Among 12 crystals of four elements, a crystal with a band gap of 0.964 eV is sought, with a tolerance of 0.080 eV. Each candidate is calculated in turn, using revPBE in GPAW. Each crystal structure had first been relaxed using PBE. The table below gives the known mean atomic mass for every candidate.

| candidate | structure | mean atomic mass (u) |
|---|---|---|
| ZnCd2TeS2 | Imm2 | 80.32 |
| Ga6SbAsP4 | Cm | 61.58 |
| AlGa2InSb4 | Cm | 96.04 |
| MnCo2RuPb2 | P-3m1 | 114.71 |
| LiLaSn2O6 | I-42m | 47.93 |
| B4SbAs2P | P-42m | 43.23 |
| Sc2Cu3Ru3C2 | P-4m2 | 60.78 |
| Na2TaNbO6 | C2 | 41.58 |
| YNbZnPt | Pm | 110.57 |
| Cd3Hg3Se5S | P3m1 | 113.83 |
| Cd4P6ICl | C2 | 66.49 |
| LiAgGeO3 | Pmm2 | 39.24 |

The choice of candidates rests on earlier results for crystals of four elements. In these, the band gap is mostly smaller where the mean atomic mass is higher.

1. The search starts with Ga6SbAsP4, which gives 0.226 eV.
2. Being below the target, this calls for a candidate with a lower mean atomic mass. B4SbAs2P, at 43.23 u, gives 0.924 eV.

This value is within the tolerance. The search thus ends after two runs with this crystal.